Finding a wanted band gap among crystals of four elements

In this section I look among 8 crystals of four elements for one whose band gap is 1.013 eV, to within 0.040 eV. Each candidate was calculated in turn with MN15-L, using VASP. The atomic positions and cell shapes are those obtained by an earlier relaxation with HSE06. The candidates and their known mean atomic masses are as follows.

| candidate | structure | mean atomic mass (u) |
|---|---|---|
| GaInAsP | I-4m2 | 73 |
| AlGa2Ag3S6 | P31m | 57 |
| Rh3IrSb4Se4 | R3 | 109 |
| RhIrSb2Se2 | P2_1 | 116 |
| RhIr3Sb4Se4 | R3 | 124 |
| NaGa2AgTe4 | I-4 | 98 |
| GaInAsP | Pmm2 | 73 |
| AlGa2Ag3S6 | P31c | 57 |

For crystals of four elements, previous results indicate that the band gap is mostly smaller when the mean atomic mass is higher. This tells me which candidate to take next.

For AlGa2Ag3S6 (P31m), the first candidate, I obtain 1.930 eV.

As the value is too high, I went on to RhIrSb2Se2, whose mean atomic mass of 116 u is higher. The calculation gives 1.032 eV.

The calculation for RhIrSb2Se2 gives 1.032 eV, which satisfies the target. I needed two runs in all.